**A target band gap among crystals that contain zinc**

To find which of 17 crystals that contain zinc reaches a band gap of 2.77 eV within 0.10 eV, calculations with PBEsol+D3(BJ) in GPAW 26.7.0 are made candidate by candidate. The structures used here had been relaxed beforehand with PBEsol.

Each candidate's mean atomic mass is known beforehand and appears in the table below.

| candidate | mean atomic mass (u) |
|---|---|
| Zn2AlGa3O8 (R-3m) | 35 |
| MgZn2BeTe4 (P3m1) | 84 |
| ZnSiP2 (I-42d) | 39 |
| ZnHg3Te4 (P-43m) | 147 |
| MgZn2SeS2 (P3m1) | 50 |
| Zn3Hg3Te4Se2 (Cm) | 122 |
| ZnBe3Se4 (P-43m) | 51 |
| ZnSe2C2 (Pc) | 49 |
| Cu2ZnSnSe4 (I-4) | 78 |
| ZnCu2GeSe4 (I-4) | 73 |
| MgZn2CdTe4 (Cm) | 97 |
| MgZn2S3 (P3m1) | 42 |
| ZnSiN2 (Pna2_1) | 30 |
| ZnF2 (rutile) | 34 |
| Zn2Al5Cu3 (Cm) | 46 |
| MgZnCdO3 (P3m1) | 42 |
| ZnCd5O6 (P31m) | 60 |

Earlier results for crystals that contain zinc show that those with a higher mean atomic mass mostly have a smaller band gap, which guides the choice among these candidates.

The search starts with Zn3Hg3Te4Se2, which gives 0.00 eV.

With the result below the target, ZnBe3Se4 is chosen for its lower mean atomic mass of 51 u. It gives 2.73 eV.

Since this is within the tolerance of the target value, this crystal is the one that was looked for, found after two runs.